The question is which of 14 crystals of space group Im-3m that contain ruthenium reaches a Grüneisen parameter of 1.785, with a tolerance of 0.020. Candidates are calculated individually with PET-OMAD-S in UPET.

For each candidate, the shear modulus from earlier calculations is given below.

| candidate | shear modulus (GPa) |
|---|---|
| Sc4Cu3Ru | 45.2 |
| Ru3OsSi4 | 117.7 |
| Ti4BeRu3 | 85.3 |
| ScTi3Ru4 | 90.1 |
| Al4RuOs3 | 108.4 |
| Al4CoRu3 | 108.8 |
| Sc3ZrRu4 | 59.2 |
| TiRu4Si3 | 127.1 |
| Al3Ru4Si | 111.0 |
| Al4Co3Ru | 120.9 |
| Sc3TiRu4 | 58.3 |
| Ti4Be3Ru | 60.7 |
| Al4Ru3Os | 102.1 |
| Ti3Ru4Si | 128.9 |

Among crystals of space group Im-3m that contain ruthenium, a higher shear modulus has mostly gone with a larger Grüneisen parameter in earlier results. The choice of candidates follows this trend.

1. The first calculation, for Sc3ZrRu4, yields a Grüneisen parameter of 1.674.
2. Below target. Next is Ti4Be3Ru, chosen for its higher shear modulus (60.7 GPa), with the result 1.415.
3. The rule of thumb fails for Ti4Be3Ru, whose result lies further from the target. The shear modulus is thus not decisive on its own, and further candidates are calculated. To bring the value up, Al4Ru3Os is calculated next, with a higher shear modulus of 102.1 GPa. It yields 1.802.

Al4Ru3Os meets the target with 1.802, after three runs in total.